Finding the pressure at which Au2S (Pn-3m) reaches a chosen volume per atom

Calculations with rMS-RPBEl in VASP are used to find out which pressure brings the volume per atom of Au2S (Pn-3m) to 24.02 Å³, to within 0.06 Å³. It should be kept in mind that runs are possible only at 0, 1, 2 and 4 GPa.

The first run, at 1 GPa, gives 24.35 Å³. At this stage the value is too high. Since pressure lowers the volume per atom, the search moved to 4 GPa, and the calculation there gave 23.50 Å³.

From the last two runs, a straight line would reach the target near 2.2 GPa. Since the nearest available setting is 2 GPa, the next run uses it and gives 24.04 Å³. This meets the target of 24.02 Å³ within the tolerance, and the search ends.